Target: a volume per atom of 28.577 Å³ for ScGeSbTe2Se2 (I-4m2), tolerance 0.060 Å³. Variable: strain along [001] under uniaxial stress. Calculations: r2SCAN in VASP 6.6.1. The set of permitted settings is -2.4, -1.2, 0, +1.2 and +2.4 %. Runs outside this set are not possible.

Run 1 at 0 %: 28.054 Å³. Value so far: too low. Known behaviour: stretching a crystal usually gives it more volume. Next setting: +1.2 %, result 28.338 Å³. The last two runs, joined by a straight line, give an estimate of about +2.2 %. The next run is at +2.4 %, the nearest setting available, and gives 28.617 Å³. The target of 28.577 Å³ is met within tolerance, and the search stops here.